This entry searches 11 crystals that contain scandium for a minimum direct gap of 4.93 eV, within 0.10 eV. Each candidate is calculated in turn with r2SCAN in VASP.

Earlier calculations provide these values of the mean nearest-neighbour distance:

| candidate | structure | mean nearest-neighbour distance (Å) |
|---|---|---|
| La2ScAlO6 | Fm-3m | 2.068 |
| Sc2CdO4 | I-4 | 2.018 |
| ScTaPb2O6 | Pmm2 | 2.050 |
| K2ScAuCl6 | Fm-3m | 2.736 |
| Na3ScI4F2 | I4/mmm | 2.580 |
| La2YSc3O9 | P3m1 | 2.227 |
| YScN2 | C2/m | 2.302 |
| RbScHf2O6 | P4/mmm | 2.117 |
| LuYScAlO6 | R3 | 2.018 |
| Sc4AlN5 | Immm | 2.179 |
| Sc2AlIn3N6 | Fmmm | 2.191 |

Within crystals that contain scandium, the minimum direct gap is mostly smaller where the mean nearest-neighbour distance is larger. Earlier results show this trend. It guides which candidate comes next.

The first run is for YScN2. Its minimum direct gap is 1.03 eV. Below the target. The search turns to LuYScAlO6, whose mean nearest-neighbour distance is 2.018 Å, a smaller value. Its result is 5.00 eV. This is within tolerance. The search ends with LuYScAlO6, at 5.00 eV, after two runs.